Among 10 crystals that contain ruthenium, the task is to find one with a density of 5.41 g/cm³, within 0.20 g/cm³. Candidates were run with r2SCAN in the unnamed plane-wave code, one by one. The table below gives the mean atomic mass of each candidate, which is known beforehand.

```
candidate,structure,mean atomic mass (u)
NiRu,P4/nmm,79.88
Sr2ScRuO6,Fm-3m,41.73
Sc3AuRu2,P4/mmm,89.00
Ta3AlRu8,R3m,114.87
NbVRu2N4,Cm,50.25
TaNbRuW,F-43m,139.69
Sc2Co3Ru3C2,P-4m2,59.39
Cu2Ru,Immm,76.05
Rh3Ru,Cu3Au type,102.45
AgRu3,I4/mmm,102.77
```

For crystals that contain ruthenium, previous calculations suggest a simple rule: where the mean atomic mass is higher, the density is mostly higher. The next candidate is picked accordingly.

1. The first candidate is TaNbRuW, whose density comes out at 14.39 g/cm³.
2. Above the target, so the search turns to a lower mean atomic mass. For Sr2ScRuO6, with a mean atomic mass of 41.73 u, the result is 5.44 g/cm³.

So this is the crystal we were after, and no further candidates need checking.